This section determines the pressure at which HfBrN (Pmmn) has a volume per atom of 18.2 Å³, within 0.1 Å³, using PET-OMat-S+D3(BJ) in UPET. At present, runs can be set up at 0, 2, 4, 6 and 8 GPa only.

Starting at 0 GPa, the calculation yields 20.9 Å³. It is known that pressure lowers the volume per atom. As the current value is too high, the next setting is 4 GPa, and it gives 19.2 Å³.

The last two runs, joined by a straight line, point to about 6.4 GPa. Taking the nearest setting, 6 GPa, gives 18.7 Å³. From a linear estimate through the last two runs, the target lies at about 8.0 GPa. The closest setting, 8 GPa, gives 18.2 Å³. The target of 18.2 Å³ is met within the tolerance, and no further runs are needed.